The question is which pressure brings the mean nearest-neighbour distance of Ga3In2As3P2 (Imm2) to 2.393 Å, within 0.002 Å. Calculations with LDA in CP2K answer it. Runs are possible only at 0, 1, 2 and 4 GPa.

Run one is at 0 GPa. It gives 2.433 Å. The value so far is too high. It is known that pressure usually brings the atoms closer together. This points to 1 GPa. The run there gave 2.422 Å.

A straight line through the last two runs reaches the target near 3.6 GPa. The nearest available setting is 4 GPa. It gives 2.392 Å. This matches the target within the tolerance. The search ends here.